There are 13 films with (001) faces to choose from. We want one whose ionisation energy is 4.962 eV, within 0.100 eV, and we calculate one candidate at a time with PBEsol in VASP 6.6.1.

We start from values found in earlier calculations. The following table gives the band gap for each candidate.

| candidate | crystal structure | film | band gap (eV) |
|---|---|---|---|
| CaI2(001) | Pnnm | 4.5 Å | 4.130 |
| Si(001) | diamond | 10.9 Å, H-capped | 1.077 |
| KF(001) | – | 8 Å, K at the surface | 5.256 |
| Zr5Si5Se4O16(001) | – | 13 Å, Se at the surface | 0.419 |
| MgNb2O5(001) | Cmcm | 9.8 Å | 0.483 |
| MgGeO3(001) | C2/m | 12.5 Å | 2.524 |
| SnO2(001) | Pbcn | 10.5 Å | 0.596 |
| Zn3Cd2F10(001) | – | 8 Å, Cd at the surface | 2.726 |
| SiGeO4(001) | C2 | 12.7 Å | 3.042 |
| Hg2P3Cl(001) | C2/c | 11.2 Å | 0.338 |
| Ba2CuP2O8(001) | – | 13 Å, O at the surface | 0.453 |
| CO2(001) | P4_12_12 | 5.6 Å | 5.296 |
| Na3PS4(001) | – | 14 Å, S at the surface | 2.394 |

For films with (001) faces, earlier results suggest a pattern. Where the band gap is larger, the ionisation energy is mostly higher as well. We let this guide the search.

1. We begin with CaI2(001). Its ionisation energy comes out as 6.783 eV.
2. We are above the target, so the next crystal should have a smaller band gap. Si(001) fits, with 1.077 eV, and gives 4.988 eV.

This is within the tolerance of the target, so this crystal is the one we were looking for.